The goal is a volume per atom of 21.5 Å³ for Ga8As7P (P3m1), give or take 0.1 Å³. The question is what biaxial strain in the (0001) plane gets there. We use PET-MAD-S 1.6+D3(BJ) calculations in UPET to find out. Runs were possible at a fixed set of settings only. These were -2.4, -1.6, -0.8 and 0 %.

The first run is at 0 %. It gives 22.1 Å³. The search tries -1.6 % next and gets 21.6 Å³. The reason for this choice is simple. The value was too high, and stretching a crystal usually gives it more volume. The target is reached, and the search ends after two runs.